## HfPtSi (half-Heusler): setting the static permittivity by biaxial strain in the (110) plane

Target: a static permittivity of 19.6 for HfPtSi (half-Heusler), within 0.1. The setting varied is biaxial strain in the (110) plane, and each run uses PBE in VASP. Only the following settings can be calculated: -1, 0, +1 and +2 %.

At 0 %, the first result is 19.4. Too low, but a single run cannot show which way to go. A second run at +2 % gives 20.1. From the last two runs, a linear estimate places the target at roughly +0.6 %. The run at +1 %, the nearest setting, yields 19.7. That meets the target of 19.6 within the tolerance, and the search stops after three runs.

The complete set of runs, listed in the order performed, is as follows.

| strain (%) | static relative permittivity |
|---|---|
| 0 | 19.4 |
| 2 | 20.1 |
| 1 | 19.7 |